**Finding the thickness of a film with (11-20) faces that gives Al2Ga2SbAs3 (R3m) a target ionisation energy**

This workflow searches for the thickness of a film with (11-20) faces that brings the ionisation energy of Al2Ga2SbAs3 (R3m) to 5.00 eV (tolerance 0.02 eV). Each run is an LDA calculation in CP2K. Structural relaxation was carried out separately, using PBE, before the properties were calculated. Runs are possible at 4.1, 6.2, 8.3 and 10.4 Å and at no other setting.

We start at 4.1 Å, which gives 5.40 eV. The first run used a setting at the end of the available range, and its result was too high. Only settings on one side therefore remain, and the next to try is 6.2 Å, which gives 5.17 eV. This moves towards the target without reaching it. Continuing in the same direction, 8.3 Å gives 5.10 eV. The last step went the right way but not far enough, so the next run is at 10.4 Å. It gives 5.01 eV. As this falls within the tolerance, the search is complete after four runs.